Screening of films with (100) faces for a chosen work function

Among 14 films with (100) faces, one with a work function of 2.0 eV to within 0.1 eV was sought. Candidates were calculated one at a time with r2SCAN in VASP. The mean nearest-neighbour distance of each candidate, known from earlier calculations, is listed in the following table.

| candidate | crystal structure | film | mean nearest-neighbour distance (Å) |
|---|---|---|---|
| Ba2Bi(100) | I4/mmm | 5.2 Å | 3.52 |
| NbAl3(100) | I4/mmm | 9.6 Å | 2.69 |
| B3P2N(100) | Imm2 | 4.5 Å | 1.66 |
| V3B2(100) | P4/mbm | 8.5 Å | 2.03 |
| TaMo2(100) | Fmmm | 4.8 Å | 2.53 |
| TiW3(100) | C2/m | 8.9 Å | 2.68 |
| RuB2(100) | Pmmn | 4.3 Å | 1.86 |
| CrP2(100) | C2/m | 10.6 Å | 2.30 |
| TlAuSe2(100) | I-4m2 | 9.2 Å | 2.65 |
| NiAs2(100) | Pnnm | 4.7 Å | 2.25 |
| NiPdSiGe(100) | Pmn2_1 | 10.0 Å | 2.34 |
| TiAl(100) | P4/nmm | 9.8 Å | 2.73 |
| GaNiIrBi(100) | Pmn2_1 | 5.9 Å | 2.50 |
| ZrAl3(100) | I4/mmm | 6.0 Å | 2.82 |

The choice of candidates was guided by earlier results for films with (100) faces, in which those with a larger mean nearest-neighbour distance mostly show a smaller work function.

First in line is NiPdSiGe(100), yielding 4.7 eV. As the value is above the target, Ba2Bi(100) is chosen next for its larger mean nearest-neighbour distance of 3.52 Å, and it gives 2.0 eV. This matches 2.0 eV within the tolerance, and the search ends with this crystal.